The task is to find, among 9 crystals of space group P3m1 that contain selenium, a crystal whose volume per atom is 25.790 Å³ to within 0.400 Å³. Each candidate is calculated separately using GPAW with r2SCAN.

For every candidate I already have the mean atomic mass, given in this table.

```
candidate   mean atomic mass (u)
ZnBeSe2                    58.08
Zn3HgSe4                   89.08
CdHgSeS                   106.01
NaCu4Se3S                  60.68
MgZnCdSe3                  73.17
ZnCd2Se3                   87.85
CdPbTeSe                  131.55
Pb3TeSeS                  143.37
ZnCd2TeSe2                 95.96
```

For crystals of space group P3m1 that contain selenium, the volume per atom is mostly larger where the mean atomic mass is higher, according to earlier results. This guided my choice.

Starting with Pb3TeSeS, I get 30.051 Å³ for the volume per atom.

Since the result is too high, I moved to CdPbTeSe, whose mean atomic mass is lower at 131.55 u. The result is 36.353 Å³.

The result for CdPbTeSe moved away from the target, against the rule of thumb, so the mean atomic mass is not all that counts. I continue the search. Since the result is too high, I moved to MgZnCdSe3, whose mean atomic mass is lower at 73.17 u. The result is 25.829 Å³.

With this result, I have found the crystal I was looking for, after three runs.